# Screening crystals of space group I4/mmm for a desired volume per atom

This section searches 10 crystals of space group I4/mmm for one whose volume per atom equals 11.54 Å³, allowing a deviation of 0.20 Å³. Each candidate is calculated separately in VASP with PBE+U.

The table below gives the mean atomic mass of the candidates, known before the search begins.

```
candidate   mean atomic mass (u)
SrCr2Mo2O9                    38
Ba5VNi2O10                    56
Ba2SrMn2O7                    49
EuNi2Ge3                      81
Ba2VSbO6                      54
Cs3Fe2F7                      54
Ca4VMn2O10                    28
Ba2FeReO6                     61
Ba2CrMoO6                     52
CaDy2Cr2O7                    48
```

Earlier results for crystals of space group I4/mmm show that those with a higher mean atomic mass mostly also have a larger volume per atom. This tendency guides the choice of candidates here.

The calculation for SrCr2Mo2O9, taken first, gives 14.14 Å³. To lower the result, a candidate with a lower mean atomic mass is selected, namely Ca4VMn2O10 (28 u). It yields 11.60 Å³. This crystal is therefore the one that was sought, and the search ends after two runs.